Our question: among 9 crystals that contain zinc, which one has an effective electron mass of 0.06 mₑ, to within 0.01 mₑ? Each candidate is calculated separately with WC in SIESTA. Earlier calculations give the band gap for every candidate, as shown in the following table.

```
candidate          band gap (eV)
BaSrZn2O4 (Amm2)            2.21
ZnWO4 (P2/c)                2.81
MgZn3O4 (Amm2)              1.38
Zn3CdSeS3 (P3m1)            0.81
ScZn2Al3O8 (R-3m)           3.66
Zn7Te5SeS (Cm)              1.12
ZnCd4Te4Se (R3m)            0.47
ScZnAlO4 (R3m)              3.34
MgZn2Se3 (Imm2)             1.69
```

When we look at earlier results for crystals that contain zinc, a larger band gap tends to go with a larger effective electron mass. That gives us a sensible way to choose.

1. We start with MgZn3O4. The calculation gives 0.22 mₑ.
2. The result is above the target. Following the rule of thumb, we move to a smaller band gap and choose Zn3CdSeS3 (0.81 eV), which gives 0.13 mₑ.
3. To bring the value down toward the target, we try ZnCd4Te4Se, with a smaller band gap of 0.47 eV. The result is 0.06 mₑ.

This crystal matches the target closely enough, and the search is complete.